Here we search 12 crystals that contain beryllium for a band gap of 1.475 eV. The tolerance is 0.200 eV. We calculate one candidate after the other with LDA in VASP. Here is the formation energy of each candidate, as found in earlier calculations.

<table>
<tr><th>candidate</th><th>formation energy (eV/atom)</th></tr>
<tr><td>Zn3Be2Te4Se (Imm2)</td><td>-0.41</td></tr>
<tr><td>BeGeSb2 (R3m)</td><td>0.11</td></tr>
<tr><td>Zn3BeHg3S7 (R3m)</td><td>-0.59</td></tr>
<tr><td>BeCdSeS (Pmm2)</td><td>-0.72</td></tr>
<tr><td>Zn3BeCd4Se8 (Pm)</td><td>-0.58</td></tr>
<tr><td>BeCN2 (I-42d)</td><td>-0.78</td></tr>
<tr><td>BePbSeS (Pmm2)</td><td>-0.46</td></tr>
<tr><td>LiBeAs (P4/nmm)</td><td>-0.52</td></tr>
<tr><td>MnBeSeS (Pmm2)</td><td>-0.46</td></tr>
<tr><td>BeSO4 (I-4)</td><td>-2.23</td></tr>
<tr><td>Be6Te5Se (Cm)</td><td>-0.42</td></tr>
<tr><td>Be3CdSe3S (R3m)</td><td>-0.74</td></tr>
</table>

To choose, we use what earlier results show for crystals that contain beryllium. Those with a higher formation energy mostly have a smaller band gap.

First up is LiBeAs, with a band gap of 0.923 eV. Too low. The next candidate should have a lower formation energy. We choose BeCdSeS, whose formation energy is -0.72 eV/atom, and get 1.523 eV. This is the crystal we were looking for.